### Screening crystals of space group P-6m2 that contain palladium for a target volume per atom

The question here is which of 13 crystals of space group P-6m2 that contain palladium has a volume per atom of 12.4 Å³, within 0.3 Å³. The volume per atom is calculated one candidate at a time with PET-OMat-S in UPET 0.3.1. The mean atomic mass of each candidate is already known and is listed in the following table.

| candidate | mean atomic mass (u) |
|---|---|
| TiNiPd2Ge2 | 77.44 |
| AgPd2Sn | 109.86 |
| CoNiPd2Ge2 | 79.29 |
| ZrPd6Si3Ge3 | 79.38 |
| NiPd2PtGe2 | 101.98 |
| InPd4Bi | 124.91 |
| Fe2CoPd | 69.26 |
| Co2AgPd | 83.04 |
| Sr2Cd5Pd5 | 105.78 |
| Fe3Pd | 68.49 |
| NiPd2IrGe2 | 101.50 |
| AgAu4Pd | 167.03 |
| FePd9 | 101.36 |

Since earlier results for crystals of space group P-6m2 that contain palladium show that a higher mean atomic mass mostly goes with a larger volume per atom, the mean atomic mass serves as a guide in this search.

We start with Co2AgPd, which gives 14.0 Å³. Since the value is too high, the next candidate is Fe3Pd, with a lower mean atomic mass of 68.49 u. Its result is 11.6 Å³. A straight line through the last two results places the target at a mean atomic mass of about 73.34 u. The closest remaining candidate is Fe2CoPd (69.26 u), which gives 12.6 Å³. This is the crystal that was looked for, so the search ends here.